This entry documents a search among 12 crystals that contain selenium for a band gap of 2.14 eV (tolerance 0.09 eV), evaluating candidates individually with r2SCAN in GPAW 26.7.0. The crystal structures were relaxed beforehand with PBEsol. The mean atomic mass of each candidate is already known and is listed below.

```
candidate	structure	mean atomic mass (u)
MgZnSeS	P3m1	50.18
VCu3Se4	P-43m	69.68
GaTlTeSe	Fmmm	120.17
Cd2Hg2Se3S	Pm	111.87
Zn3TeSeS	Imm2	72.46
GaAsP2Se6	P2_1	68.04
Zn2SeS	R3m	60.45
Zn4SeS3	Amm2	54.58
TiSe	NiAs type	63.42
ZnCd2Se3	P3m1	87.85
GePbSeS	R3m	97.72
Cu3TeSe	Pm	79.44
```

Earlier results for crystals that contain selenium show that those with a higher mean atomic mass mostly have a smaller band gap. This guides the choice of the next candidate. For ZnCd2Se3, the first crystal calculated, the band gap is 1.18 eV. This result is too low. A crystal with a lower mean atomic mass is therefore next. This is TiSe, with a mean atomic mass of 63.42 u. It gives 0.00 eV. Against the guiding tendency, the value for TiSe is further from the target. The search continues, taking this into account, since the mean atomic mass is not decisive on its own. Since the result is below target, MgZnSeS is chosen for its lower mean atomic mass of 50.18 u. It gives 2.31 eV. On a straight line through the last two points, the target corresponds to a mean atomic mass of approximately 51.15 u. The nearest remaining crystal, Zn4SeS3 (54.58 u), gives 2.36 eV. Zn4SeS3 moved the result away from the target, showing that the mean atomic mass is not all that matters. As the result exceeds the target, the next candidate should have a higher mean atomic mass. Zn2SeS, with 60.45 u, yields 2.10 eV. With this result the target of 2.14 eV is met within the tolerance, and this crystal is therefore the answer.